# The band gap across crystals that contain gallium and the search for a match

Our target is a band gap of 1.22 eV, within 0.06 eV, among 11 crystals that contain gallium. Candidates are calculated one at a time with PBE in GPAW. The geometries used throughout were relaxed beforehand with PBEsol, a different method from the one used for the properties. For guidance we list the known mean atomic mass of each candidate:

<table>
<tr><th>candidate</th><th>structure</th><th>mean atomic mass (u)</th></tr>
<tr><td>ScGaTe2H2</td><td>Pmm2</td><td>61.98</td></tr>
<tr><td>Ga6As5N</td><td>P31m</td><td>67.25</td></tr>
<tr><td>Al3Ga3InP7</td><td>Cm</td><td>44.41</td></tr>
<tr><td>Sc3Ga2InN6</td><td>C2/m</td><td>39.43</td></tr>
<tr><td>Al7GaAs6P2</td><td>Imm2</td><td>48.13</td></tr>
<tr><td>AlGa2Sb2As</td><td>I-4m2</td><td>80.81</td></tr>
<tr><td>ZnGa2Se4</td><td>I-4</td><td>74.39</td></tr>
<tr><td>Sr6GaAs5</td><td>P6_3/mcm</td><td>80.84</td></tr>
<tr><td>AlGa5As3P3</td><td>Pm</td><td>57.77</td></tr>
<tr><td>AlGa2As3</td><td>Cm</td><td>65.20</td></tr>
<tr><td>ScGa2In3Cu6O12</td><td>P-31m</td><td>45.92</td></tr>
</table>

We are guided by earlier results for crystals that contain gallium, in which a higher mean atomic mass mostly came with a smaller band gap.

First in line is AlGa2Sb2As. Its band gap is 0.00 eV. The result falls short of the target, which points to a lower mean atomic mass. We therefore take AlGa5As3P3 (57.77 u) and obtain 1.26 eV. The result falls within the tolerance, so this is the crystal the search was after.